Question: at which biaxial strain in the (001) plane does the strain normal to the plane of W4Si7Ge (Pm) reach -0.52 %, within 0.06 %? I answer it with PBE calculations in VASP. The settings available to me are -1.6, -0.8, +0.8 and +1.6 %, and no others.

The first setting I try is -1.6 %. Result: 0.63 %. A crystal that is stretched in a plane usually gets thinner across it. With the current value too high, that points me to -0.8 %, and the run there gives 0.30 %. The value moved toward the target without reaching it, so I continue to +1.6 % and get -0.53 %. That is within the tolerance, so I stop here after three runs. For exactly -0.52 %, interpolation between the runs gives a setting of about +1.571 %.